# Search among zinc-doped crystals for a given maximum gap near the Fermi level

The question is which of 11 zinc-doped crystals has a maximum gap near the Fermi level of 3.059 eV, within 0.100 eV. I calculate the maximum gap near the Fermi level with PBEsol in the unnamed code, one candidate at a time.

From earlier calculations I already have the change in volume per atom of every candidate. They are listed here.

| candidate | crystal structure | defect | change in volume (%) |
|---|---|---|---|
| MgHgS2 | Cm | Zn-doped, cell of 32 atoms | −0.98 |
| Sc2GaInO6 | R3 | Zn-doped, cell of 40 atoms | 0.59 |
| In5AgSe4S4 | P-42m | Zn-doped, cell of 28 atoms | −2.16 |
| Al5In3N8 | Pm | Zn-doped, cell of 32 atoms | −1.66 |
| Sc2AlGaO6 | R3 | Zn-doped, cell of 40 atoms | 0.38 |
| Al5Ga2Sb2As5 | R3m | Zn-doped, cell of 42 atoms | −0.40 |
| CdSe | wurtzite | Zn-doped, cell of 36 atoms | −1.26 |
| GaIn3AsP3 | Cm | Zn-doped, cell of 32 atoms | −1.74 |
| BP | wurtzite | Zn-doped, cell of 72 atoms | 1.48 |
| AlGaO3 | Cm | Zn-doped, cell of 30 atoms | 0.56 |
| Sc2Ga5InN8 | P-42m | Zn-doped, cell of 32 atoms | −1.18 |

Earlier results for zinc-doped crystals show that those with a larger change in volume per atom mostly have a larger maximum gap near the Fermi level. I used this to guide the choice.

The first calculation, for Zn-doped Al5In3N8, gives a maximum gap near the Fermi level of 1.710 eV.

Below the target, so next comes Zn-doped MgHgS2, whose change in volume per atom is larger at −0.98 %. It gives 0.990 eV.

The result for Zn-doped MgHgS2 moved away from the target, against the rule of thumb, so change in volume per atom is not the only factor. I continue the search. Since the result is below the target, I picked a crystal with a larger change in volume per atom: Zn-doped Sc2GaInO6, at 0.59 %. It gives 3.034 eV.

That matches the target of 3.059 eV, and the search ends after three runs.